### Setting the lattice parameter c of TaNbS5 (Amm2) by means of pressure

At which pressure does the lattice parameter c of TaNbS5 (Amm2) come to 14.202 Å, within 0.040 Å? The search answers this with PET-OMat-S calculations in UPET 0.3.1. Calculations are available only at 0, 1.5, 3 and 6 GPa.

The search starts at 0 GPa. The result is 14.919 Å. A result that is too high calls for a change of setting. The change is chosen because pressure usually shortens the lattice parameters. 1.5 GPa is taken next. It yields 14.678 Å.

The last step went the right way but not far enough. The next run is at 3 GPa, further on. It gives 14.488 Å. The last two runs define a straight line. It meets the target at about 5.3 GPa. The next run is at 6 GPa, the nearest available setting, and gives 14.189 Å. The result matches the target of 14.202 Å within the tolerance. No further run is needed.